We look among 12 films that contain aluminium for an ionisation energy of 5.8 eV, within 0.1 eV. The ionisation energy is computed for a single candidate at a time, using HSE06@PBE in GPAW 26.7.0. These calculations start from structures that were already relaxed with PBEsol. Earlier calculations supply one number per candidate: its band gap. The table gives these numbers.

| candidate | crystal structure | film | band gap (eV) |
|---|---|---|---|
| Al2O3(0001) | P3_121 | 11.0 Å | 5.30 |
| AlSb(10-10) | wurtzite | 3.8 Å | 2.48 |
| Y3Al3Se2O7(11-20) | – | 8 Å, Se at the surface | 3.79 |
| Al2BSbAs2(100) | Imm2 | 7.8 Å | 1.38 |
| AlBN2(010) | Pmc2_1 | 10.0 Å | 3.29 |
| Al2GaInN4(010) | Cm | 6.4 Å | 2.76 |
| GaAlN2(010) | Cm | 7.9 Å | 3.51 |
| AlGaS3(010) | Cm | 7.2 Å | 2.46 |
| AlGaIn2As4(010) | Cm | 8.3 Å | 1.69 |
| InAlSb2(11-20) | P3m1 | 6.7 Å | 0.98 |
| AlGa4N5(100) | I-4 | 14.1 Å | 0.77 |
| AlB3PN3(010) | Cm | 7.0 Å | 2.13 |

Among films that contain aluminium, a larger band gap mostly goes with a higher ionisation energy, according to earlier results. The search uses this to pick the next candidate.

The first candidate is Y3Al3Se2O7(11-20). Its ionisation energy comes out at 7.6 eV.

To bring the value down, we need a smaller band gap. Al2BSbAs2(100) has 1.38 eV and gives 5.6 eV.

Fitting a straight line to the last two results gives a band gap of about 1.62 eV. So AlGaIn2As4(010) is next, at 1.69 eV. Its result is 5.4 eV.

The rule of thumb fails for AlGaIn2As4(010). Its result lies further off. Clearly the band gap is not the only factor, so the search goes on. To bring the value up, we need a larger band gap. AlB3PN3(010) has 2.13 eV and gives 5.8 eV.

The result is within the tolerance of the target value. This crystal is the answer.